CaZn2CdO4 (Amm2): mean nearest-neighbour distance against biaxial strain in the (010) plane

The question is what biaxial strain in the (010) plane brings the mean nearest-neighbour distance of CaZn2CdO4 (Amm2) to 2.07 Å, give or take 0.01 Å. It is settled by PET-OMat-S+D3(BJ) calculations in UPET. The choice is restricted to -1.5, 0, +1.5 and +3 %.

At +1.5 %, the first calculation gives 2.05 Å. +3 % is tried next because the value so far is too low and stretching a crystal usually moves its atoms apart. The result is 2.07 Å. That is within the tolerance, so the search ends here.